The question in this section is which of 11 crystals that contain calcium has a maximum zone-centre phonon frequency without LO shift of 1146.06 cm⁻¹, to within 40.00 cm⁻¹. The maximum zone-centre phonon frequency without LO shift was calculated one candidate at a time with PET-MAD-S 1.6 in UPET.

Earlier calculations give the mean nearest-neighbour distance for every candidate, as shown in the following table.

```
candidate,structure,mean nearest-neighbour distance (Å)
CaZn2BiP,Pmmm,2.6254
CaCu2,I4/mmm,2.6340
Ca2AuC,Cmcm,2.6578
Ca2ClF3,R3m,2.3620
Ca3PI3,Pm-3m,3.0875
Ca2Y2P2C,P-6m2,2.6514
CsKCa2Sb2,Pmmm,3.3519
CaHgH3,R3c,1.9708
CaBPF10,P-62m,1.5854
SrCaPBr,P4/mmm,2.9430
CaLiAlP2,Pmmm,2.5613
```

The choice of candidates was guided by earlier results for crystals that contain calcium, in which a larger mean nearest-neighbour distance is mostly accompanied by a lower maximum zone-centre phonon frequency without LO shift. The search started with SrCaPBr, giving a maximum zone-centre phonon frequency without LO shift of 218.67 cm⁻¹. The result falls short of the target, so CaBPF10 was chosen for its smaller mean nearest-neighbour distance (1.5854 Å). It gives 1108.40 cm⁻¹. This is close enough to 1146.06 cm⁻¹ to meet the tolerance, so this crystal is the one that was wanted.